We are given 10 crystals of space group Pmm2 and wish to find one whose band gap lies within 0.070 eV of 3.459 eV. The band gap is computed for a single candidate at a time, with GLLB-SC in GPAW. The crystal structures had been relaxed beforehand with r2SCAN. We start from the following table, which gives the known mean atomic mass of each candidate.

```
candidate    mean atomic mass (u)
Al3InN4                      31.5
YAgTeS                       89.1
Pb8Se5S3                    134.3
ZrTiSn2O6                    47.3
MgCdHg2S4                    83.3
Mg2ZnHgTe3S                  91.2
MgCdHg2Te4                  131.0
MgZn5Te6                     93.1
MgCdHg2Se4                  106.7
Zn3CdTeSe2S                  78.3
```

We are guided by earlier results for crystals of space group Pmm2: within this group, a higher mean atomic mass mostly goes with a smaller band gap. Take MgZn5Te6 first. Its calculated band gap is 2.191 eV. Too low, so a lower mean atomic mass is wanted. We take Al3InN4 (31.5 u), which yields 3.443 eV. That matches the target of 3.459 eV, so this crystal is the one sought.